For SnSe (single layer), find the biaxial strain in its plane at which the band gap comes to 1.43 eV within 0.02 eV. Each run is a calculation with HSE06@PBE in GPAW. All structures come from an earlier relaxation with PBE, a different method. Only the following settings are available: 0, +1.2, +2.4 and +4.8 %.

To begin, +2.4 % is tried, giving 1.50 eV. Too high so far. A second run at +4.8 %, needed to see the direction, gives 1.70 eV.

From the last two runs, a linear estimate gives about +1.6 %. Of the settings available, +1.2 % is nearest: 1.44 eV. That result is close enough to the target of 1.43 eV, and the search stops after three runs.